The task is to find a crystal with a band gap of 1.28 eV, within 0.10 eV, among 14 crystals that contain magnesium. The band gap of each candidate is computed separately with PBE in VASP. The mean nearest-neighbour distance of each candidate is known from earlier calculations and is listed below.

```
candidate   structure  mean nearest-neighbour distance (Å)
Mg5ZnO6          Cmmm                               2.1205
MgCl2           I-42d                               2.3612
MgZnPb2Te4         Cm                               2.8249
MgCu2Sn      P6_3/mmc                               2.5675
CaMgCdS3        P-62m                               2.5863
MgZn5Bi4        P-42m                               2.8535
MgZnPt6O8        Pm-3                               2.1100
Mg2CuAg        P4/mmm                               2.7830
MgS            P6_3mc                               2.4631
MgCd4S5           R3m                               2.5368
Mg3Zn2CdS6         Pm                               2.4165
MgSnAs2         I-42d                               2.6452
MgAl2SnO6         R32                               1.9284
Ca2MgGe2Pb      P-4m2                               3.0073
```

For crystals that contain magnesium, earlier results indicate that the band gap is mostly smaller where the mean nearest-neighbour distance is larger. The choice of candidates follows this trend.

The first candidate is Ca2MgGe2Pb. Its band gap comes out as 0.00 eV.

The result falls short of the target. We therefore choose Mg2CuAg, whose mean nearest-neighbour distance is smaller (2.7830 Å), and obtain 0.00 eV.

This is too low, so a crystal with a smaller mean nearest-neighbour distance is tried next: MgCd4S5, whose mean nearest-neighbour distance is 2.5368 Å. It gives 1.30 eV.

The search therefore ends with this crystal.